Which of 15 crystals that contain oxygen has a transverse speed of sound of 1.86 km/s, within 0.07 km/s? Candidates are calculated one after another with CHGNet 0.3.0 in the chgnet package. The volume per atom of each candidate is known from earlier calculations and is listed below.

| candidate | structure | volume per atom (Å³) |
|---|---|---|
| Lu2Si2O7 | C2/m | 12.70 |
| Hf2TiNbO8 | P2 | 13.47 |
| LiTiWO5 | Amm2 | 12.11 |
| MgZnTe2O8 | P2 | 11.52 |
| Ti2NbVO8 | Immm | 11.14 |
| Cs3ScV2O8 | P-3m1 | 18.83 |
| K4HfCO6 | Imm2 | 18.28 |
| HfGeO4 | R-3m | 10.20 |
| Li2TaSbO6 | R-3 | 10.88 |
| NaHf2FeO6 | Amm2 | 14.00 |
| CrWO6 | Fm-3m | 13.18 |
| TiAg2MoO6 | P4/mmm | 12.13 |
| MgO | rock salt | 9.64 |
| VIn2PO8 | Amm2 | 13.40 |
| Sr3HfVO7 | I4mm | 14.12 |

In choosing among the candidates, use is made of the observation that, for crystals that contain oxygen, a larger volume per atom mostly goes with a lower transverse speed of sound.

First, NaHf2FeO6 is calculated. Its transverse speed of sound is 2.81 km/s. The result is too high. K4HfCO6, whose volume per atom is larger at 18.28 Å³, follows and gives 1.87 km/s. With two runs made in total, this crystal is identified as the one sought.